I look for the strain along [100] under uniaxial stress that gives NaMgBO3 (C2/c) a volume per atom of 10.09 Å³, within 0.01 Å³. Method: PBEsol, run in SIESTA. Runs are possible at -1, -0.5, 0, +0.5 and +1 % only.

Starting point 0 %. Result: 10.06 Å³. The value so far is too low. Since stretching a crystal usually gives it more volume, I moved to +0.5 %, which gave 10.09 Å³. This is close enough to 10.09 Å³. The search ends after two runs.